Out of 10 crystals that contain rubidium, we want the one with a maximum zone-centre phonon frequency without LO shift of 529.7 cm⁻¹, within 20.0 cm⁻¹. Calculations use PBEsol in the unnamed code and treat one candidate at a time.

The volume per atom of every candidate is already known from previous calculations. The values are collected here:

| candidate | volume per atom (Å³) |
|---|---|
| RbBF4 (Cmcm) | 18.147 |
| ThRbCuS3 (Cmcm) | 25.459 |
| Rb3Cr2Cl9 (P6_3/mmc) | 26.315 |
| RbBiTe2 (P6_3/mmc) | 37.725 |
| RbSbF6 (R-3) | 16.863 |
| Cs5RbCl6 (P-3m1) | 39.974 |
| Rb2PbO2 (P2_12_12_1) | 24.553 |
| RbTlTe (Pnma) | 40.743 |
| CsRbPb2Cl6 (Pmn2_1) | 31.434 |
| Rb2AgPdF6 (I4/mmm) | 16.198 |

What we know from crystals that contain rubidium is that a larger volume per atom tends to come with a lower maximum zone-centre phonon frequency without LO shift. The choice of candidates follows from this. The first candidate is RbSbF6, and its maximum zone-centre phonon frequency without LO shift comes out as 614.0 cm⁻¹. The value exceeds the target. Next is Rb2PbO2, with a larger volume per atom, namely 24.553 Å³. The calculation gives 517.4 cm⁻¹. This is the crystal that meets the target of 529.7 cm⁻¹, so the search is complete.